### Finding the strain along [010] under uniaxial stress that gives SiGe2SnO8 (Cmmm) a target uniaxial stress

Goal: the strain along [010] under uniaxial stress at which SiGe2SnO8 (Cmmm) has a uniaxial stress of -7.34 GPa, within 0.70 GPa. Calculations with PBEsol in VASP 6.6.1. Only -1.6, -0.8, +0.8 and +1.6 % are available as settings.

The first setting, -0.8 %, gives -3.50 GPa.

So far the value is too high. It is known that more stretching needs more tensile stress, so the next run uses -1.6 % and gives -7.25 GPa.

This lies within tolerance. No further runs are needed.